Control of the strain along [1-100] under uniaxial stress to set the density of Ta5VN6 (P-6)

For Ta5VN6 (P-6), the strain along [1-100] under uniaxial stress required for a density of 12.87 g/cm³ within 0.01 g/cm³ is located by successive PET-MAD-S 1.6 runs in UPET. Calculations are available only at the following settings: -0.5, 0, +0.5 and +1 %.

At -0.5 %, the initial calculation yields 12.96 g/cm³.

The current value is too high. Since stretching a crystal usually lowers its density, the next run uses 0 % and gives 12.93 g/cm³.

A linear fit to the two most recent results places the target near +1.00 %. At +1 %, the nearest setting available, the result is 12.87 g/cm³.

This lies within the tolerance, and the search ends.